Search among 11 crystals that contain aluminium for a formation energy of -0.724 eV/atom, within 0.060 eV/atom. Method: PBEsol in Quantum ESPRESSO, one candidate per run.

Candidates and their known mean atomic mass:

```
candidate           mean atomic mass (u)
Al6SbAsP4 (Cm)                      40.2
ScAl2GaO6 (Pm)                      26.5
AlGaNiPd (P4mm)                     65.5
Al3Rh (R-3m)                        46.0
AlCu2Ag2 (R3m)                      74.0
InAlN2 (C2/m)                       42.5
Y2AlN3 (R3)                         41.1
Al5As2N3 (I-4m2)                    32.7
GaAlN2 (C2)                         31.2
Zn2Al3 (Immm)                       42.3
Cr4AlN3 (P6_3/mmc)                  34.6
```

Guide for the choice: in earlier results on crystals that contain aluminium, those with a higher mean atomic mass mostly had a higher formation energy.

Candidate 1, InAlN2: formation energy -0.448 eV/atom. A candidate with a lower mean atomic mass should bring the value down. The next one is Al6SbAsP4, whose mean atomic mass is 40.2 u, and it gives -0.454 eV/atom. Too high. Next is Cr4AlN3, with the lower mean atomic mass of 34.6 u, giving -0.471 eV/atom. Above target. GaAlN2, whose mean atomic mass is lower at 31.2 u, gives -0.865 eV/atom. The last two results, joined by a straight line, place the target near a mean atomic mass of 32.4 u. Al5As2N3, with 32.7 u, is closest of those left. Result: -0.739 eV/atom. This crystal is the one sought. Search complete.